# The share of O replaced by S at which WO3 (ReO3 type) reaches a chosen shear modulus

At which share of O replaced by S does WO3 (ReO3 type) have a shear modulus of 60 GPa, within 4 GPa? To find out, we run PBEsol calculations in VASP at several settings. Here the available settings are 0, 33.3, 66.7, 83.3 and 100 %, and results exist for no others.

Starting at 83.3 %, the result is 44 GPa. The value is below the target, but one run alone does not show the direction, so we try 33.3 % next and obtain 93 GPa. The linear estimate from the last two runs is about 67 %, so the next run is at the nearest available setting, 66.7 %. It gives 62 GPa. That is close enough to the target, and the search is complete after three runs.